Which of the crystals of three elements has the wanted mean nearest-neighbour distance

Which of 10 crystals of three elements has a mean nearest-neighbour distance of 3.084 Å, within 0.050 Å? The mean nearest-neighbour distance is calculated with BLYP+D3 in SIESTA, one candidate at a time.

Each candidate's mean atomic mass, known beforehand, is given below.

\begin{tabular}{lr}
\hline
candidate & mean atomic mass (u) \\
\hline
Cd6TeS5 (Cm) & 80.20 \\
Sr2I3Br (P3m1) & 105.97 \\
MgZn3O4 (Pmm2) & 35.56 \\
MgZnSe2 (Pca2\_1) & 61.91 \\
ZnCdO2 (Cmmm) & 52.45 \\
CsPbI3 (cubic perovskite) & 144.16 \\
AlIn3As4 (Cm) & 83.89 \\
Ca2I3Br (P3m1) & 90.13 \\
AlIn3P4 (Cm) & 61.92 \\
Zn5TeC2 (P-62m) & 59.82 \\
\hline
\end{tabular}

The choice is guided by earlier results for crystals of three elements: where the mean atomic mass is higher, the mean nearest-neighbour distance is mostly larger as well.

The first candidate is MgZn3O4, with a mean nearest-neighbour distance of 2.002 Å.

Below the target. Sr2I3Br has a higher mean atomic mass, 105.97 u, and gives 3.248 Å.

A straight line through the last two results puts the target at a mean atomic mass of about 96.70 u. Ca2I3Br comes nearest among those left, at 90.13 u, and gives 3.089 Å.

That matches 3.084 Å within the tolerance. The search stops after three runs.